Using PBEsol in the unnamed plane-wave code, we went through 16 crystals that contain lutetium one candidate at a time, looking for one with a band gap of 3.606 eV, within 0.100 eV.

For reference, the table below lists the mean nearest-neighbour distance of each candidate, taken from earlier calculations.

| candidate | structure | mean nearest-neighbour distance (Å) |
|---|---|---|
| LuNi2 | cubic Laves | 2.6042 |
| LuAgS2 | I4_1/amd | 2.6546 |
| La3LuAl4O12 | Im-3m | 2.0251 |
| La3LuZr4O14 | R-3m | 2.1349 |
| Lu2Zr2O7 | Fd-3m | 2.1165 |
| LuFe2 | cubic Laves | 2.6186 |
| LuAg | CsCl type | 3.0350 |
| LuYSc2O6 | Imm2 | 2.0926 |
| Lu2C | R-3m | 2.3790 |
| Lu3MgO | Pm-3m | 2.5155 |
| Lu2BiP | P4/nmm | 2.6914 |
| NaLuRhSb | P4_222 | 2.8789 |
| LaLuY2O6 | I-42m | 2.2230 |
| LuHO2 | Pmn2_1 | 1.4501 |
| KCaLuH6 | P-6m2 | 2.2325 |
| LuTaO4 | Cmc2_1 | 1.9890 |

In earlier results for crystals that contain lutetium, candidates with a larger mean nearest-neighbour distance mostly had a smaller band gap, so we let the mean nearest-neighbour distance steer the search. Calculating LuAg first, we find a band gap of 0.000 eV. The value lies below the target, so we move to La3LuZr4O14, whose smaller mean nearest-neighbour distance of 2.1349 Å should help. It gives 3.434 eV. Following a straight line through the previous two results, the target lies at a mean nearest-neighbour distance of about 2.0898 Å. We therefore take LuYSc2O6, whose mean nearest-neighbour distance of 2.0926 Å is closest among the rest, and obtain 3.390 eV. LuYSc2O6 does not follow the rule of thumb: its result lies further from the target, so the mean nearest-neighbour distance is not the whole story. The search continues. Being below the target, this calls for a candidate with a smaller mean nearest-neighbour distance. LuTaO4, at 1.9890 Å, gives 3.538 eV. That result lies within the tolerance, which makes this crystal the one sought. The search took four runs in total.